Finding the pressure at which Si2Ge2Sn (R3m) reaches a target volume per atom

Target: a volume per atom of 24.0 Å³ for Si2Ge2Sn (R3m), with a tolerance of 0.1 Å³. We vary the pressure and calculate each case with PET-OMat-S in UPET 0.3.1. The available runs are at 0, 1, 2 and 4 GPa only.

Run one, at 0 GPa: 24.7 Å³. The current value is too high, and pressure lowers the volume per atom. So the next run uses 1 GPa. The result is 24.3 Å³. A linear estimate through the last two runs points to about 1.8 GPa. We run the nearest setting, 2 GPa, and obtain 24.0 Å³. That is within the tolerance, so the search stops here.